Search among crystals that contain bismuth for a wanted mean nearest-neighbour distance

Aim: among 15 crystals that contain bismuth, find one with a mean nearest-neighbour distance of 2.0428 Å, within 0.0600 Å. Candidates are calculated one by one with PET-MAD-S 1.6 in UPET 0.3.1. The mean atomic mass is already known for each candidate:

| candidate | structure | mean atomic mass (u) |
|---|---|---|
| CsK3Ag2BiSb | Pm | 100 |
| RbK2Bi | Heusler | 93 |
| Ca4Bi2PN | Amm2 | 78 |
| SnBi2Te2S2 | I-4m2 | 122 |
| Ga2In2Bi3P | Pmm2 | 128 |
| Cs2CuBiBr6 | P4/mmm | 102 |
| Al2BiAs | P3m1 | 84 |
| CuBiNF | P3m1 | 76 |
| KNb2BiO6 | P4/mmm | 53 |
| Bi2SO2 | I4/mmm | 96 |
| Ba2Bi | I4/mmm | 161 |
| BiSbS4 | P-6m2 | 76 |
| Sr2Bi2BrClO4 | Amm2 | 77 |
| GaBiN2 | P3m1 | 77 |
| Ag2HgBi | F-43m | 156 |

Among crystals that contain bismuth, those with a higher mean atomic mass have mostly had a larger mean nearest-neighbour distance in earlier results. The choice follows this trend. For SnBi2Te2S2, calculated first, the result is 2.9063 Å. A lower mean atomic mass should lower the result. Candidate CuBiNF (76 u) gives 2.0399 Å. The target was 2.0428 Å, and this crystal meets it. Search stopped after two runs.